Among 13 crystals of space group P-4m2, the search is for one with a minimum direct gap of 0.9 eV within 0.1 eV, using LDA calculations in GPAW 26.7.0, one candidate at a time. Listed below is the mean nearest-neighbour distance of every candidate, as obtained in earlier calculations.

```
candidate,mean nearest-neighbour distance (Å)
Mg3HgS4,2.432
GaInP2,2.406
Ga2AsP,2.383
ScAlN2,1.950
AlGa2InAs4,2.464
MgZn3O4,1.941
LaNbO4,2.135
InAlSb2,2.682
B2SbP,2.048
Be2SeS,2.123
GaAlP2,2.352
ScGaN2,2.002
ZnCdTe2,2.643
```

Guiding the choice is a trend seen in earlier results for crystals of space group P-4m2, where a larger mean nearest-neighbour distance mostly goes with a smaller minimum direct gap.

For Mg3HgS4, the first candidate, the minimum direct gap comes out as 1.8 eV. This is too high, so a crystal with a larger mean nearest-neighbour distance is next: ZnCdTe2, with 2.643 Å. It gives 0.9 eV. With this result, the crystal sought has been found.